The question is which biaxial strain in the (0001) plane brings the minimum direct gap of Zn3CdSeS3 (R3m) to 1.211 eV, with a tolerance of 0.010 eV. It is answered with PBEsol calculations in Quantum ESPRESSO 7.5. No runs can be made at settings other than 0, +1, +2 and +3 %.

The first run, at +1 %, gives 1.315 eV. Since the result is too high and the direction of change is unknown from one point, a run at +2 % is added. It yields 1.215 eV. The result lies close enough to the target of 1.211 eV, so no further run is needed.